### Density of Ga3AlN4 (P3m1) as a function of strain along [0001] under uniaxial stress

This entry tracks a search over strain along [0001] under uniaxial stress for Ga3AlN4 (P3m1). The target is a density of 5.22 g/cm³ within 0.01 g/cm³, and each run uses PET-OMat-S in UPET. We can run at -1, 0, +1 and +2 %, with nothing in between.

Run 1, at 0 %, comes out at 5.29 g/cm³. Current result is too high, and stretching a crystal usually lowers its density. That points to +1 %, which comes out at 5.25 g/cm³. Drawing a straight line through the two latest results puts the target at about +1.8 %, so +2 % is used as the nearest available setting. Result: 5.22 g/cm³. That is within tolerance, so the search stops here.

All runs described above are listed below in the order they were made.

| strain (%) | density (g/cm³) |
|---|---|
| 0 | 5.29 |
| 1 | 5.25 |
| 2 | 5.22 |